### Finding the biaxial strain in the (0001) plane that gives Sn2TeSeS2 (P3m1) the wanted density

The goal is a density of 5.389 g/cm³ for Sn2TeSeS2 (P3m1), within 0.009 g/cm³. We change the biaxial strain in the (0001) plane and calculate the density with PBE+D3, using CP2K. Pick the setting from this list: -2, -1, 0, +1 and +2 %. Other values cannot be run.

We start at 0 %. The result is 5.342 g/cm³. The value so far is too low. Since stretching a crystal usually lowers its density, we move to −1 %. It gives 5.393 g/cm³. That meets the target of 5.389 g/cm³. No more runs are needed. By interpolation between the runs, the value 5.389 g/cm³ lies at about −0.92 %.